This section determines the pressure that brings the density of FeSi (P2_13) to 6.656 g/cm³ within 0.020 g/cm³. The calculations use r2SCAN in GPAW. Our calculations admit no settings other than 0, 4, 8, 12 and 16 GPa.

We start the search at 0 GPa, which gives 6.442 g/cm³. The value so far is too low. Since pressure raises the density, the next run moves to 8 GPa, which gives 6.645 g/cm³. The value falls within the tolerance, which concludes the search.